# The biaxial strain in the (001) plane at which ZrSiO4 (I-4m2) reaches a given volume per atom

The task here is to find the biaxial strain in the (001) plane at which the volume per atom of ZrSiO4 (I-4m2) comes to 11.58 Å³, within 0.02 Å³. We answer it by calculation with SevenNet-l3i5 in SevenNet. We are restricted to the settings -3.6, -2.4, -1.2 and 0 %, since these are the only ones for which calculations can be run.

At 0 %, the starting point, the result is 11.85 Å³. The value so far is too high. Since stretching a crystal usually gives it more volume, the next setting lies on the side that corrects this, and it is −1.2 %. It gives 11.72 Å³. Drawing a straight line through the last two results, we expect the target at about −2.5 %. The closest setting we can use is −2.4 %. It gives 11.59 Å³. With this result inside the tolerance, the search is complete. It took three runs.